The aim is to find which of 13 crystals of space group I-42m has a mean nearest-neighbour distance of 2.318 Å, to within 0.030 Å. The mean nearest-neighbour distance is calculated with MACE-MPA-0 in MACE, one candidate at a time. The mean atomic mass of each candidate is already known and is listed below.

| candidate | mean atomic mass (u) |
|---|---|
| CaTa2PbO6 | 71 |
| In2CdGeP4 | 67 |
| CaLi2SiO4 | 18 |
| ZrTi3O8 | 30 |
| ZnBePb2As4 | 99 |
| RbScTi2O6 | 32 |
| Cu3BiS4 | 66 |
| Ga4Sn3Pb | 105 |
| Mg2AlAgS4 | 39 |
| Ge7Sn | 78 |
| La2CrO6 | 47 |
| ZnCdSn2Sb4 | 113 |
| RbLaSn2O6 | 56 |

Among crystals of space group I-42m, a higher mean atomic mass has mostly gone with a larger mean nearest-neighbour distance in earlier results, and the choice of candidates is guided by this. The first calculation, for RbLaSn2O6, yields 2.204 Å. The result is below the target, which points to a crystal with a higher mean atomic mass. In2CdGeP4, whose mean atomic mass is 67 u, gives 2.447 Å. Joining the last two results by a straight line gives a mean atomic mass of about 61 u for the target. Cu3BiS4, with 66 u, is the closest of those remaining and gives 2.337 Å. This crystal matches the target within the tolerance and is the one sought.